# Finding the strain along [010] under uniaxial stress that gives BiSI (Pnma) a chosen minimum direct gap

We look for the strain along [010] under uniaxial stress that brings the minimum direct gap of BiSI (Pnma) to 1.66 eV, allowing a tolerance of 0.01 eV. The calculations use PBE+D3 in PySCF. The crystal structures had been relaxed beforehand with a different method, PBE+D3(BJ). Since calculations could be done at -1.5, 0, +1.5 and +3 % only, the question must be answered among these values.

The search opens with a run at 0 %, which gives 1.69 eV. Too high so far. Since one run alone does not show which way to go, a second one follows at +3 %, yielding 1.62 eV. A linear estimate based on the last two results gives about +1.3 %. The closest setting available is +1.5 %, and there the result is 1.65 eV. This lies within the tolerance, so 1.66 eV counts as reached after three runs in total.